The target is a lattice parameter a of 5.50 Å for YSc2InO6 (R32), with a tolerance of 0.01 Å. The setting varied is pressure. Each run is a PET-OMat-S calculation in UPET. The settings that can be computed are 0, 4, 8 and 16 GPa.

The search starts at 0 GPa. The result there is 5.62 Å. A value that is too high calls for a change of setting. It is known that pressure usually shortens the lattice parameters. This points to 8 GPa. With 8 GPa, the value is 5.56 Å. By a straight line through the last two results, the target lies at about 16.0 GPa. 16 GPa is the nearest setting that can be used. It gives 5.51 Å. This lies close enough to the target of 5.50 Å. The search stops after three runs.